Which of 11 crystals that contain tellurium has a minimum optical phonon frequency of 41 cm⁻¹, within 1 cm⁻¹? To find out, the minimum optical phonon frequency is calculated with Stillinger-Weber in LAMMPS 22 Jul 2025, one candidate at a time.

We already have the mean atomic mass of each crystal, as listed here.

\begin{tabular}{lr}
\hline
candidate & mean atomic mass (u) \\
\hline
Cd5Te3Se2 (I-4m2) & 110.28 \\
CdHg3Te2Se2 (Pm) & 140.92 \\
Zn5HgTe6 (Pm) & 107.76 \\
Zn3Cd3Te5S (Cm) & 100.29 \\
Zn2CdHg2Te5 (Imm2) & 128.23 \\
ZnHg6Te6Se (R3m) & 150.96 \\
Cd2HgTe2Se (Imm2) & 126.60 \\
Cd6TeSe3S2 (P31m) & 91.92 \\
CdHg2Te3 (P3m1) & 149.40 \\
Hg3TeSeS (Imm2) & 140.07 \\
Zn3Cd3Te4S2 (Pm) & 92.32 \\
\hline
\end{tabular}

Within crystals that contain tellurium, earlier results link a higher mean atomic mass to a lower minimum optical phonon frequency in most cases. That link steers the choice.

First up is Hg3TeSeS, which gives 50 cm⁻¹. The result is too high. Aiming lower, we pick a candidate with a higher mean atomic mass, namely ZnHg6Te6Se with 150.96 u, and obtain 17 cm⁻¹. The last two results, taken along a straight line, suggest a mean atomic mass of about 143.04 u. Among the remaining candidates, CdHg3Te2Se2 with 140.92 u lies closest. Its result is 42 cm⁻¹. That matches the target of 41 cm⁻¹ within the tolerance, so the search ends with this crystal.